Using VASP 6.6.1 with PBEsol, we determined which strain along [001] under uniaxial stress brings the volume per atom of Fe3Co4Pt (Cmmm) to 11.486 Å³, allowing a deviation of 0.005 Å³. Runs are available at -2.4, -1.2, 0, +1.2 and +2.4 % and at no other settings.

We began at −1.2 %, which yields 11.459 Å³. The current value is too low. As stretching a crystal usually gives it more volume, the appropriate next setting is +1.2 %, and this yields 11.514 Å³. The last two values, joined by a straight line, point to about 0.0 %. Since 0 % is the closest available setting, it was used next and gives 11.483 Å³. This lies within the tolerance, and the search ends here.